Tuning the density of Zr3N2O3 (Cmc2_1): a search over biaxial strain in the (001) plane

Runs with PBEsol in SIESTA 5.4.2 are used to determine the biaxial strain in the (001) plane at which Zr3N2O3 (Cmc2_1) has a density of 5.00 g/cm³, within 0.01 g/cm³. The settings open to calculation are limited to 0, +0.75, +1.5 and +2.25 %.

The first run, at 0 %, gives 5.10 g/cm³.

At this stage the result is too high. It is known that stretching a crystal usually lowers its density, so the search moved to +1.5 %, which gave 5.00 g/cm³.

That is close enough to the target of 5.00 g/cm³, and the search stops after two runs.